We search 16 crystals of space group P6_422 for a density of 5.2 g/cm³, allowing 0.4 g/cm³. One candidate at a time is calculated with PBEsol in VASP 6.6.1.

The mean atomic mass of each candidate is already known and is listed below.

<table>
<tr><th>candidate</th><th>mean atomic mass (u)</th></tr>
<tr><td>CrC2</td><td>25</td></tr>
<tr><td>CrSi2</td><td>36</td></tr>
<tr><td>WSn2</td><td>140</td></tr>
<tr><td>GeO2</td><td>35</td></tr>
<tr><td>VGa2</td><td>63</td></tr>
<tr><td>MgTe</td><td>76</td></tr>
<tr><td>VGe2</td><td>65</td></tr>
<tr><td>LuPO4</td><td>45</td></tr>
<tr><td>CdTe</td><td>120</td></tr>
<tr><td>ZnSe</td><td>72</td></tr>
<tr><td>TaIr2</td><td>188</td></tr>
<tr><td>MoPb2</td><td>170</td></tr>
<tr><td>TaAg2</td><td>132</td></tr>
<tr><td>VSn2</td><td>96</td></tr>
<tr><td>FePO4</td><td>25</td></tr>
<tr><td>ZnS</td><td>49</td></tr>
</table>

Guide for the search: in earlier results for crystals of space group P6_422, a higher mean atomic mass mostly came with a higher density.

The calculation for VGe2, the first candidate, gives 7.6 g/cm³.

The result is too high. With a lower mean atomic mass of 36 u, CrSi2 is next and gives 5.2 g/cm³.

Its value matches the target of 5.2 g/cm³ within the tolerance, so this is the crystal we were looking for.